Screening crystals with the zinc-blende structure by elastic constant C44

Among 9 crystals with the zinc-blende structure, we want one with an elastic constant C44 of 188.4 GPa, give or take 5.0 GPa. The calculations use LDA in GPAW and treat one candidate per run.

Earlier calculations have already provided the mean nearest-neighbour distance of these candidates. They are listed here.

```
candidate,mean nearest-neighbour distance (Å)
BAs,2.0521
AlN,1.8839
MgS,2.4220
AlAs,2.4406
CaTe,2.9975
ZrC,2.1633
InN,2.1345
InAs,2.6066
GaAs,2.4389
```

Earlier results for crystals with the zinc-blende structure show that those with a larger mean nearest-neighbour distance mostly have a lower elastic constant C44. This guides which candidate to try next.

We start with GaAs, which gives 56.8 GPa. The result is below the target. We move to a crystal with a smaller mean nearest-neighbour distance, AlN at 1.8839 Å, and obtain 186.1 GPa. This is the crystal the search was looking for.